Calculations with PET-OMat-S in UPET were used to determine the share of In replaced by Al at which SrLiIn3P4 (P-43m) attains a volume per atom of 24.1 Å³, within 0.2 Å³. Within this study, runs can be made at 0, 33.3, 66.7 and 100 % and at no other setting.

At 100 %, the initial calculation yields 22.8 Å³.

33.3 % was tried next, because the first run, made at the end of the range of settings, gave a value that was too low and left candidates on one side only. It gave 25.4 Å³.

Linear estimation from the last two results places the target near 67 %, so we ran 66.7 %, which yields 24.0 Å³.

This lies within the tolerance, and the search for 24.1 Å³ ended after three runs.

All calculations from this search appear in the following table, in the order in which they were run.

```
share replaced (%),volume per atom (Å³)
100,22.8
33.3,25.4
66.7,24.0
```